The search ran over 16 crystals with the rutile structure, looking for a maximum zone-centre phonon frequency without LO shift of 419.0 cm⁻¹ within 20.0 cm⁻¹. Candidates were calculated one after another with PBEsol in the unnamed code.

From earlier calculations we already had the mean nearest-neighbour distance of each candidate, listed below.

<table>
<tr><th>candidate</th><th>mean nearest-neighbour distance (Å)</th></tr>
<tr><td>RhO2</td><td>1.94</td></tr>
<tr><td>CaF2</td><td>2.24</td></tr>
<tr><td>RhS2</td><td>2.31</td></tr>
<tr><td>TiO2</td><td>1.94</td></tr>
<tr><td>RhSe2</td><td>2.43</td></tr>
<tr><td>CeO2</td><td>2.25</td></tr>
<tr><td>OsO2</td><td>1.94</td></tr>
<tr><td>RuS2</td><td>2.30</td></tr>
<tr><td>NiF2</td><td>1.98</td></tr>
<tr><td>SnO2</td><td>2.07</td></tr>
<tr><td>ZrO2</td><td>2.10</td></tr>
<tr><td>VSe2</td><td>2.40</td></tr>
<tr><td>IrS2</td><td>2.31</td></tr>
<tr><td>IrO2</td><td>1.95</td></tr>
<tr><td>VS2</td><td>2.27</td></tr>
<tr><td>MgF2</td><td>1.99</td></tr>
</table>

The choice was guided by earlier results for crystals with the rutile structure, where those with a larger mean nearest-neighbour distance mostly had a lower maximum zone-centre phonon frequency without LO shift.

We started with RhSe2, which gave 259.9 cm⁻¹. Since the result was below the target, we moved to a smaller mean nearest-neighbour distance and took VS2 (2.27 Å), which gave 432.0 cm⁻¹. So this crystal was the one, and the search ended.